Pressure as a means of setting the lattice parameter c of NaInSe2 (R-3m)

The question addressed here is what pressure gives NaInSe2 (R-3m) a lattice parameter c of 20.089 Å, allowing a deviation of 0.040 Å. It is answered by calculations with PET-OMAD-S in UPET 0.3.1. Results can be obtained at 0, 1, 2 and 4 GPa, but not at intermediate or further settings.

Starting at 0 GPa, the calculation returns 20.920 Å.

So far the value is too high. It is known that pressure usually shortens the lattice parameters. The search therefore continues with 1 GPa, and the result is 20.655 Å.

The last two runs, joined by a straight line, point to approximately 3.1 GPa. At 4 GPa, the closest available setting, the value is 20.103 Å.

As this lies within the tolerance around the target value, 20.089 Å, the search stops here after three runs.